**Identification of a crystal of prescribed effective electron mass among crystals that contain tin**

Among 13 crystals that contain tin, a crystal with an effective electron mass of 0.441 mₑ (tolerance 0.030 mₑ) is sought. Candidates are calculated one after the other with r2SCAN+D3(BJ)-ATM using the unnamed code. In the following table, the minimum direct gap known from earlier calculations is shown for each candidate.

\begin{tabular}{lr}
\hline
candidate & minimum direct gap (eV) \\
\hline
ZnAg2SnS4 (Pmn2\_1) & 0.8 \\
SnSiO4 (F-43m) & 3.8 \\
Hf2SiSnO8 (I-4m2) & 4.2 \\
SnSeS (P3m1) & 1.8 \\
Zn3CdSiSnO8 (R3m) & 1.8 \\
Sn2O3 (C2/m) & 2.3 \\
Sn2CO6 (C222) & 2.4 \\
CdSn2O3 (C2/m) & 2.0 \\
Si2GeSnO8 (Pm) & 3.3 \\
SrCdSn2P4 (I-4) & 0.5 \\
Ba3Ti2SnO9 (Cmmm) & 2.8 \\
BaSnP2O8 (C2/m) & 5.0 \\
ZrHf2Si4SnO16 (Immm) & 2.8 \\
\hline
\end{tabular}

The choice is guided by earlier results for crystals that contain tin, in which the effective electron mass is mostly larger where the minimum direct gap is larger. The first crystal calculated is BaSnP2O8, with an effective electron mass of 0.629 mₑ. As the value lies above the target, Hf2SiSnO8 is selected, having a smaller minimum direct gap of 4.2 eV. It gives 0.578 mₑ. A straight line through the last two results puts the target at a minimum direct gap of about 2.1 eV. Of the candidates left, CdSn2O3 comes nearest, at 2.0 eV. It gives 0.459 mₑ. The search is ended here, since this crystal is the one sought. It was found after three runs.